This search goes through 8 crystals that contain ruthenium until one reaches a maximum zone-centre phonon frequency without LO shift of 328 cm⁻¹ within 10 cm⁻¹. Calculations use MACE-MPA-0 in MACE, one candidate at a time. Known values of volume per atom from earlier calculations are collected here for all candidates.

\begin{tabular}{lrr}
\hline
candidate & structure & volume per atom (Å³) \\
\hline
Ti3Nb2Ru5 & P2/m & 15.2 \\
Ir3RuO8 & R-3 & 10.1 \\
CoRu2Sn & Heusler & 14.6 \\
AlInCo4Ru2 & R-3m & 13.2 \\
Sc2RuBiO6 & R3 & 12.9 \\
Ba2TiRuO6 & Amm2 & 13.4 \\
Al4NiRu & R-3m & 16.2 \\
Co2PtRuSi8 & P4/mmm & 14.2 \\
\hline
\end{tabular}

Earlier results for crystals that contain ruthenium show that those with a larger volume per atom mostly have a lower maximum zone-centre phonon frequency without LO shift. This guides the choice of the next candidate.

1. For Sc2RuBiO6, the first candidate, the calculated maximum zone-centre phonon frequency without LO shift is 547 cm⁻¹.
2. The result is above the target. We move to a larger volume per atom and try Ti3Nb2Ru5 (15.2 Å³), which gives 297 cm⁻¹.
3. A linear estimate from the last two results points to a volume per atom near 14.9 Å³. The closest remaining candidate is CoRu2Sn, at 14.6 Å³, with a result of 195 cm⁻¹.
4. Contrary to the rule of thumb, CoRu2Sn moved the result away from the target. The volume per atom alone does not decide. Since the value is too low, we choose AlInCo4Ru2, whose volume per atom is smaller at 13.2 Å³. The result is 325 cm⁻¹.

With this result, the sought crystal is found and the search is complete.